Finding a crystal with a target formation energy among crystals of space group Pm-3m that contain tellurium

The task is to find, among 8 crystals of space group Pm-3m that contain tellurium, a crystal with a formation energy of -1.349 eV/atom within 0.050 eV/atom. We calculate one candidate after another with PBEsol, using CP2K 2026.2.

Before the search, we collect the known mean atomic mass of every candidate in a table.

```
candidate  mean atomic mass (u)
Y4PTe3                    96.17
Ca4Te3Se                  77.76
Sr3SnTe4                 111.50
Pb4Te3Se                 161.32
Ba4Te3Se                 126.39
Sr4Te3Se                 101.53
SrSn3Te4                 119.27
Sn3PbTe4                 134.22
```

Among crystals of space group Pm-3m that contain tellurium, a higher mean atomic mass mostly goes with a higher formation energy, according to earlier results. This guides which candidate I pick next.

We start with SrSn3Te4, whose formation energy comes out at -0.641 eV/atom.

To bring the result down, we look for a crystal with a lower mean atomic mass. Y4PTe3, at 96.17 u, gives -1.383 eV/atom.

The search stops here, after two runs, because this crystal meets the target closely enough.